# Searching crystals that contain arsenic for a target volume per atom

We search 11 crystals that contain arsenic for a volume per atom of 25.069 Å³, with a tolerance of 0.300 Å³, calculating one candidate at a time with LDA in GPAW. We already know the mean atomic mass of all the candidates. The values are listed below.

```
candidate   structure  mean atomic mass (u)
AlGa2InAs4       P3m1                 72.62
CuSiAsS           R3m                 49.65
ZrAs         wurtzite                 83.07
InAgAsI           R3m                106.13
Ga4As3P         I-42m                 66.83
InBAsP           P3m1                 57.88
In3As2P          Imm2                 87.55
AlTlAsP          P3m1                 84.31
LiAlPbAs2        Pmmm                 78.19
Ga2InAs3         P3m1                 79.84
Al2B2As3P       P-6m2                 41.42
```

For crystals that contain arsenic, previous calculations suggest that the mean atomic mass and the volume per atom tend to rise together. We choose the next candidate on that basis.

The search begins with CuSiAsS, for which the result is 18.317 Å³. The result is below the target, so we move to a crystal with a higher mean atomic mass. We choose ZrAs (83.07 u), which gives 25.198 Å³. This is the crystal we were looking for, so the search stops here.